The shear modulus of In2CdO4 (spinel) should come to 47.04 GPa, within 0.50 GPa. Runs with PBE in the unnamed plane-wave code search for the share of In replaced by Ga that gives it. Settings are limited to 0, 25, 50, 75 and 100 %.

The first run, at 100 %, gives 54.32 GPa. Because the first run already sits at the end of the available range and its result is too high, the search continues on the one remaining side with 50 %, which yields 49.61 GPa.

From the last two runs, a straight line points to about 23 %. Running at the nearest setting, 25 %, gives 46.84 GPa. This is within tolerance of the target, so the search ends.